### Which biaxial strain in the (0001) plane gives Hf2WMo2C5 (R-3m) the wanted density

The density of Hf2WMo2C5 (R-3m) depends on the biaxial strain in the (0001) plane. Which biaxial strain in the (0001) plane gives 12.280 g/cm³, within 0.020 g/cm³? PBEsol calculations in VASP 6.6.1 are used to find out. Runs are available only at -3, -2, -1 and 0 %.

Starting at 0 % gives 12.038 g/cm³. So far the value is too low. The search moves to -2 % because stretching a crystal usually lowers its density. Result: 12.294 g/cm³. This is within the tolerance. The search ends.